## Finding the right shear strain between [11-20] and [0001] for a target mean nearest-neighbour distance of TaNb4CN4 (P3m1)

We want to find the shear strain between [11-20] and [0001] at which TaNb4CN4 (P3m1) has a mean nearest-neighbour distance of 2.1709 Å, to within 0.0030 Å. The calculations use PBE in VASP. Calculations can be done at 0, +2.25, +4.5 and +6.75 % and at no other settings.

A first run at 0 % comes out at 2.2272 Å.

We started at the edge of the range and landed too high. From here the search can only go one way, so we try +4.5 %. This gives 2.1888 Å.

A straight line through the last two runs reaches the target at about +6.6 %. The nearest available setting is +6.75 %, and it gives 2.1707 Å.

This lands close enough to 2.1709 Å, and we stop.